For NbS2 (P6_3/mmc), I want the pressure that puts the maximum zone-centre phonon frequency without LO shift at 402.8 cm⁻¹, within 2.0 cm⁻¹. The runs use rev-vdW-DF2 in CP2K 2026.2. Runs were possible only at 0, 2, 4, 6 and 8 GPa, so the answer is limited to these settings.

I start at 0 GPa, which gives 388.3 cm⁻¹. The first run uses the setting at one end of the range and gives a value that is too low. Only settings on one side remain, so 4 GPa comes next. It gives 404.0 cm⁻¹. This is within the tolerance, so I stopped after two runs. Exactly 402.8 cm⁻¹ would correspond to about 3.69 GPa, interpolated between the runs.